For NbWAsP3 (Cm), the question was at which pressure its lattice parameter c would equal 7.4569 Å, within 0.0090 Å. It was answered with PET-OMAD-S calculations run in UPET. Only 0, 4, 8 and 16 GPa were available as settings for the runs.

The starting point was 0 GPa, where the value came out as 7.5053 Å. At this point the result was too high. It is known that pressure usually shortens the lattice parameters, so the search moved to 4 GPa. This gave 7.4555 Å. This met the target within the tolerance. In all, two runs were made.